**Tuning the volume per atom of GeSn (P3m1) by biaxial strain in the (0001) plane**

At what biaxial strain in the (0001) plane does GeSn (P3m1) have a volume per atom of 29.19 Å³, within 0.08 Å³? GFN1-xTB runs in tblite are used to find out. The available settings are -2.4, -1.2, 0, +1.2 and +2.4 %, and nothing in between can be run.

The first run, at +1.2 %, gives 29.00 Å³. The value so far is too low. Since stretching a crystal usually gives it more volume, the next setting is +2.4 %. It gives 29.41 Å³. Between +1.2 % and +2.4 %, two neighbouring settings, the result passes 29.19 Å³. Neither is close enough. +1.2 % is nearest, with 29.00 Å³. By a straight line, the target would be reached at about +1.8 %.